## Adjusting the mean nearest-neighbour distance of WO3 (P4/nmm) by share of O replaced by S

The question for WO3 (P4/nmm) is at which share of O replaced by S its mean nearest-neighbour distance reaches 2.22 Å, within 0.02 Å. We answer it with PBEsol calculations in the unnamed plane-wave code. We cannot choose the setting freely, because runs are possible only at 0, 16.7, 50, 83.3 and 100 %.

A first calculation at 16.7 % yields 1.87 Å. That is too low, and a single run does not show which way to move, so a second run follows at 0 %. It gives 1.83 Å. The value moved away from the target, so the next setting is 83.3 %, on the opposite side. The result is 2.10 Å. We continue in the same direction to 100 %, since the last step did not go far enough, and obtain 2.21 Å. This result is close enough to the target of 2.22 Å, and the search stops after four runs.

Each run mentioned above appears in the table that follows, in the sequence in which it was carried out.

```
share replaced (%)  mean nearest-neighbour distance (Å)
16.7                                               1.87
0                                                  1.83
83.3                                               2.10
100                                                2.21
```